**Volume per atom of Hf2WMo3N6 (P3m1) as a function of pressure**

Which pressure brings the volume per atom of Hf2WMo3N6 (P3m1) to 10.225 Å³? We accept results within 0.010 Å³. Each run is done with VASP 6.6.1 at the PBEsol level. Runs can be done at 0, 2, 4 and 6 GPa and nowhere else. Any answer has to come from one of these settings.

Starting point: 4 GPa. This gives 10.255 Å³. The last result is too high. The relevant physics is that pressure lowers the volume per atom. 6 GPa lies on the side this suggests. Its result is 10.198 Å³. The search ends without a match. The target, 10.225 Å³, falls between the results for the neighbouring settings 4 GPa and 6 GPa. Both miss it by more than the tolerance. 6 GPa comes closest, at 10.198 Å³. Interpolating linearly gives about 5.1 GPa.